Objective: an ionisation energy of 4.984 eV ± 0.100 eV among 15 films with (001) faces that contain silicon. Method: PBEsol in GPAW 26.7.0, one candidate per run.

The candidates and their band gaps, as obtained in earlier calculations, are listed here.

```
candidate      crystal structure                               film  band gap (eV)
MgSiO3(001)                 C2/m                             11.0 Å           2.75
ZrSiO4(001)               I4_1/a                              7.8 Å           4.17
SiGe2Cl(001)                   –  10 Å, H-capped, Cl at the surface           0.67
SiGeSn(001)                 C2/m                   10.6 Å, H-capped           0.80
Si5Se2O8(001)                  –             9 Å, Se at the surface           2.54
TiSiO4(001)                 P2_1                              4.8 Å           0.96
SiGe4(001)                  C2/m                    8.5 Å, H-capped           1.30
SiGe2Br(001)                   –  10 Å, H-capped, Br at the surface           0.64
SiGe2F(001)                    –   10 Å, H-capped, F at the surface           0.59
Si2Ge(001)                  C2/m                   10.0 Å, H-capped           1.15
SiGe2H(001)                    –   10 Å, H-capped, H at the surface           0.88
Si(001)                  diamond                    9.5 Å, H-capped           1.18
SiGeO4(001)              P-42_1m                              5.6 Å           2.82
ZnSiO3(001)                 C2/m                             22.1 Å           2.65
NaSi2(001)                P4_132                              6.4 Å           0.19
```

Among films with (001) faces that contain silicon, a larger band gap has mostly gone with a higher ionisation energy in earlier results, and the search uses this to choose the next candidate.

1. Starting with ZnSiO3(001), the calculated ionisation energy is 7.644 eV.
2. Above target. The next candidate, NaSi2(001), has a smaller band gap of 0.19 eV and returns 4.145 eV.
3. Fitting a straight line to the last two results gives a band gap near 0.78 eV. SiGeSn(001), with 0.80 eV, is closest among those left and returns 4.652 eV.
4. The last two results, joined by a straight line, point to a band gap of roughly 1.20 eV. Next: Si(001) (1.18 eV), result 5.052 eV.

The search ends here with this crystal. Total: four runs.